Goal: a volume per atom of 14.652 Å³ (within 0.010 Å³) for PdPtSi (Amm2), reached by changing the strain along [100] under uniaxial stress. Calculations were done with PET-OMat-S in UPET 0.3.1. Only the settings -1.5, 0, +1.5 and +3 % were available for the runs.

A first run was made at 0 % and gave 14.616 Å³. Because stretching a crystal usually gives it more volume and the last result was too low, the next setting followed directly: +3 %. Its run gave 14.741 Å³. A straight line through the last two runs reached the target at about +0.9 %. The nearest available setting was +1.5 %, which gave 14.675 Å³. Neither 0 % nor +1.5 % gave a result within the tolerance, although 14.652 Å³ lay between their results and no setting exists between them. The nearer one was +1.5 %, at 14.675 Å³. Interpolating linearly gave roughly +0.9 % for the target.